Question: which of 8 films that contain germanium has an ionisation energy of 8.947 eV, within 0.200 eV? We calculate the ionisation energy with HSE06 in VASP, one candidate at a time. Structure relaxation was done separately, with PBEsol.

From earlier calculations, the band gap of each candidate is already known:

| candidate | crystal structure | film | band gap (eV) |
|---|---|---|---|
| Si3Ge(11-20) | P3m1 | 7.7 Å, H-capped | 2.366 |
| Ge3Te2S(010) | Cm | 8.1 Å | 1.137 |
| TiGeO4(001) | I4_1/a | 10.2 Å | 4.140 |
| GeSnTe2(010) | Cm | 4.3 Å | 0.890 |
| CdCu2GeSe4(100) | I-42m | 14.3 Å | 1.413 |
| Ge4Br(0001) | – | 13 Å, H-capped, Br at the surface | 0.841 |
| SiGeO4(001) | P-42_1m | 5.6 Å | 4.730 |
| Si2Ge(100) | C2/m | 11.7 Å, H-capped | 1.658 |

In earlier results for films that contain germanium, band gap and ionisation energy mostly rise together: a larger band gap, a higher ionisation energy. That tells us where to look.

Si3Ge(11-20) first. Its ionisation energy is 5.249 eV.

Since that is too low, we pick a crystal with a larger band gap, namely SiGeO4(001) at 4.730 eV. It gives 9.391 eV.

Join the last two results with a straight line and the target falls at a band gap near 4.477 eV. We take TiGeO4(001), with 4.140 eV, and get 8.320 eV.

After three runs, the search ends without a match. The rule behind the search, together with the results, puts the band gap of the wanted crystal between 4.140 eV and 4.730 eV, and no candidate we have not yet tried lies in that interval. The nearest result was for SiGeO4(001), with 9.391 eV.